Question: which of 9 crystals of three elements has a minimum direct gap of 5.603 eV, within 0.200 eV? The minimum direct gap is calculated with revPBE in Quantum ESPRESSO, one candidate at a time. Lattice parameters and atomic positions come from an earlier relaxation with PBEsol.

The following table gives the mean atomic mass, known beforehand, for every candidate.

| candidate | structure | mean atomic mass (u) |
|---|---|---|
| LaCrO3 | R-3c | 48 |
| ZrSi2O6 | C2 | 27 |
| ScGaO3 | C2/m | 33 |
| LiNbS3 | R3c | 39 |
| HfSi2O6 | C2 | 37 |
| HfSiC2 | P3m1 | 58 |
| MgNb2O6 | P2/c | 34 |
| AlIn2Sb3 | Imm2 | 104 |
| MgZnO2 | P3m1 | 30 |

Earlier results for crystals of three elements show that those with a higher mean atomic mass mostly have a smaller minimum direct gap. This guides the choice of candidates.

Starting with ScGaO3 gives 3.683 eV. The value is below the target. The next candidate, ZrSi2O6, has a lower mean atomic mass (27 u) and gives 5.737 eV. This meets the target within the tolerance, and the search among the crystals ends here.